Which of 9 crystals that contain sulfur has a minimum direct gap of 1.2 eV, within 0.1 eV? We calculate the minimum direct gap for one candidate at a time. Each run uses PBEsol in FLEUR. Before these calculations, all structures were relaxed with PBE.

The mean atomic mass is already known for each candidate. The table lists it.

```
candidate,structure,mean atomic mass (u)
Mg2Cd2TeS3,P3m1,62
Na2S,antifluorite,26
Mg2ZnTe2S,P3m1,67
Zn2TeS,R3m,73
ZnS,zinc blende,49
Cd5SeS4,R3m,77
Mg2SeS,P-4m2,40
MgHgS2,R3m,72
CdZnS2,P-4m2,60
```

For crystals that contain sulfur, earlier results link two properties. A higher mean atomic mass mostly comes with a smaller minimum direct gap. We pick candidates with this in mind.

The first calculation is for Mg2ZnTe2S. It gives 0.5 eV.

This is too low. So we pick a crystal with a lower mean atomic mass: ZnS, with 49 u. It gives 1.9 eV.

The last two results give a linear estimate. The target should lie at a mean atomic mass of about 58 u. Among those left, CdZnS2 is closest at 60 u. It yields 1.2 eV.

This is the crystal we were looking for. The search stops here.